For Fe3Ni2 (P4/mmm), the aim was to find the biaxial strain in the (001) plane at which the volume per atom reaches 10.566 Å³, to within 0.020 Å³. The calculations were made with PBEsol in VASP. As it stands, we can compute results at -2, -1, 0, +1 and +2 % and at no other settings.

A first run at +1 % gave a value of 10.914 Å³.

With the result too high, I relied on the fact that stretching a crystal usually gives it more volume. That points towards 0 %, which gave 10.810 Å³.

A linear estimate from the last two runs places the target at about -2.3 %. I ran the nearest available setting, -2 %, and obtained 10.558 Å³.

With this result the target is met within the tolerance, after three runs.